Adjusting the share of In replaced by Al to reach a set lattice parameter b in In4SbAsP2 (Pm)

We sought the share of In replaced by Al at which the lattice parameter b of In4SbAsP2 (Pm) reaches 4.10 Å to within 0.01 Å, using PBEsol calculations in VASP. Runs are available at 0, 25, 50, 75 and 100 % and at no other settings.

The first calculation, at 50 %, gave 4.17 Å. The value is too high, and one point alone does not indicate the direction of the trend. A second run at 25 % gave 4.22 Å. A straight line through the last two points reaches the target at about 85 %. The nearest available setting is 75 %, which gave 4.10 Å. With this value inside the tolerance, the search was concluded.